Young's modulus across crystals of three elements: search for a target value

Which of 10 crystals of three elements has a Young's modulus of 131 GPa, within 6 GPa? We calculate the Young's modulus for one candidate at a time with MACE-MPA-0 in MACE 0.3.16. The following table lists the volume per atom for each candidate, taken from earlier calculations.

| candidate | structure | volume per atom (Å³) |
|---|---|---|
| Al3GaSe6 | R3 | 21.24 |
| AgSnBi | R-3m | 30.16 |
| YGa2N3 | P-3m1 | 11.35 |
| LiMg2Hg | Heusler | 19.45 |
| Hf5Si4N | R-3m | 17.26 |
| LuScO3 | R3 | 12.73 |
| Al4CoPt | P4/mmm | 16.07 |
| LuTaO4 | C2 | 12.76 |
| Pd2SeO | Fmmm | 16.82 |
| Ni3RuSi4 | Pm | 12.62 |

Among crystals of three elements, a larger volume per atom mostly goes with a lower Young's modulus, according to earlier results. The search uses this to choose among the candidates.

A calculation on LiMg2Hg opens the search and returns 48 GPa. The result lies below the target. We move to a smaller volume per atom and take Ni3RuSi4 (12.62 Å³), which yields 213 GPa. A straight line through the last two results puts the target at a volume per atom of about 16.01 Å³. Of the remaining candidates, Al4CoPt comes nearest (16.07 Å³) and gives 159 GPa. We next calculate Hf5Si4N, whose volume per atom of 17.26 Å³ lies nearest to the estimate of about 17.86 Å³ from a straight line through the last two results. It gives 130 GPa. The search therefore ends with this crystal as the one sought.